At which biaxial strain in the (0001) plane does GaInSeS (P-6m2) have a minimum direct gap of 1.166 eV, to within 0.030 eV? We address this with r2SCAN+D4 calculations in the unnamed code. Runs were possible only at the settings -1.5, -0.75, 0, +0.75 and +1.5 %.

The starting point is +1.5 %. It gives 0.857 eV. Since the first setting lies at one end of the range, a result that is too low leaves only one side open. The search moves to +0.75 %. This run gives 1.008 eV. By a linear estimate, the target lies at roughly -0.03 %. The run is made at 0 %, the nearest available setting. It returns 1.164 eV. The result is within the tolerance. No further runs are needed.